# Tuning the uniaxial stress of NbN (NiAs type) by strain along [1-100] under uniaxial stress

The uniaxial stress of NbN (NiAs type) should come to -0.98 GPa, within 0.10 GPa. I search over the strain along [1-100] under uniaxial stress, with CHGNet 0.3.0 in the chgnet package. Only -1.5, -0.75, +0.75 and +1.5 % can be computed, so I stay with those.

The first run, at +0.75 %, gives 0.69 GPa.

Current result: too high. Because more stretching needs more tensile stress, the next setting is -1.5 %. It gives -1.33 GPa.

The target lies between the results at -1.5 % and +0.75 %, so I try -0.75 %. It gives -0.95 GPa.

That is within the tolerance, so I stop here.

Interpolating between runs, I expect exactly -0.98 GPa at about -0.809 %.